Crystals of three elements screened for minimum direct gap

This section searches 9 crystals of three elements for a minimum direct gap of 3.513 eV, within 0.050 eV. Calculations are done individually with GPAW, using HSE06@PBE. Structures were taken from a prior relaxation with PBE.

The table below gives the mean atomic mass for each candidate.

\begin{tabular}{lrr}
\hline
candidate & structure & mean atomic mass (u) \\
\hline
Li8Te3O & Pm-3m & 37.86 \\
AlGa5P6 & Pm & 46.79 \\
AgBS2 & I-42d & 45.70 \\
CsGeI3 & P2\_1/m & 117.25 \\
GaIn3P4 & P-4m2 & 67.26 \\
ZrGeO4 & Pmn2\_1 & 37.98 \\
Mg4ZnO5 & I4/m & 24.26 \\
Zr3HfS8 & I-42m & 59.05 \\
MgZnO2 & Ama2 & 30.42 \\
\hline
\end{tabular}

The selection uses a trend from earlier results for crystals of three elements: where the mean atomic mass is higher, the minimum direct gap is mostly smaller.

First run: Mg4ZnO5, with a minimum direct gap of 5.326 eV.

Above target. Next is GaIn3P4, with a higher mean atomic mass (67.26 u). Result: 1.295 eV.

Fitting a straight line to the last two points, the target corresponds to a mean atomic mass near 43.60 u. AgBS2, at 45.70 u, is the nearest candidate left and yields 3.236 eV.

Below target. Next is ZrGeO4, with a lower mean atomic mass (37.98 u). Result: 3.488 eV.

This meets the target of 3.513 eV, so the search ends with this crystal after four runs.